**The maximum zone-centre phonon frequency without LO shift of crystals that contain cobalt: locating a target value**

Which of the 10 crystals that contain cobalt has a maximum zone-centre phonon frequency without LO shift of 230.00 cm⁻¹? A result within 6.00 cm⁻¹ is accepted, and the maximum zone-centre phonon frequency without LO shift is obtained for each candidate separately from MACE-MPA-0 calculations in MACE.

The following values of the mean nearest-neighbour distance are available from earlier calculations.

```
candidate	structure	mean nearest-neighbour distance (Å)
Co3Cu3Sb2	P-4m2	2.66
Co3Cu	P4/mmm	2.48
TiNb2Co7Mo3	R3m	2.49
Co2Ag3	R-3m	2.76
Ta2CoMo	Heusler	2.72
NbCo2Rh	P4/mmm	2.65
CoPtRuSi6	I4mm	2.38
MnCo5Pt2	I4/mmm	2.61
CoNi2PtSi4	Pm	2.32
CoNiSn2	P6/mmm	2.62
```

For crystals that contain cobalt, earlier results indicate that the maximum zone-centre phonon frequency without LO shift is mostly lower where the mean nearest-neighbour distance is larger. This trend is used in choosing the next candidate.

A first calculation is made for Co3Cu3Sb2, giving 198.66 cm⁻¹. The value lies below the target. A candidate with a smaller mean nearest-neighbour distance is therefore needed, and MnCo5Pt2, with 2.61 Å, is calculated, giving 230.71 cm⁻¹. Since the target of 230.00 cm⁻¹ is met within the tolerance, this crystal is taken as the answer.